# Solving for the biaxial strain in the (100) plane at which Ta2NbWMo2 (Cmm2) reaches a target in-plane stress

The question is at which biaxial strain in the (100) plane the in-plane stress of Ta2NbWMo2 (Cmm2) reaches 3.733 GPa. A tolerance of 0.400 GPa is allowed. Calculations with r2SCAN in the unnamed code answer it. The search is limited to the settings -1, -0.5, +0.5 and +1 %.

A run at −0.5 % comes first. It returns −2.008 GPa.

The value so far is too low. We know that more stretching needs more tensile stress. The next setting is therefore +1 %. It gives 3.934 GPa.

This matches the target of 3.733 GPa within the tolerance. The search ends after two runs.